Goal: a lattice parameter c of 5.0471 Å (within 0.0030 Å) for ZrHf2TiO8 (Pmm2), reached by changing the pressure. Calculations were done with LDA in VASP 6.6.1. Only the settings 0, 1.5, 3 and 4.5 GPa were available for the runs.

We started at 0 GPa, which gave 5.0832 Å.

Because pressure usually shortens the lattice parameters and the last result was too high, the next setting followed directly: 3 GPa. Its run gave 5.0454 Å.

This was close enough to 5.0471 Å, which ended the search after two runs.

An interpolation between the runs gave about 2.87 GPa as the setting for exactly 5.0471 Å.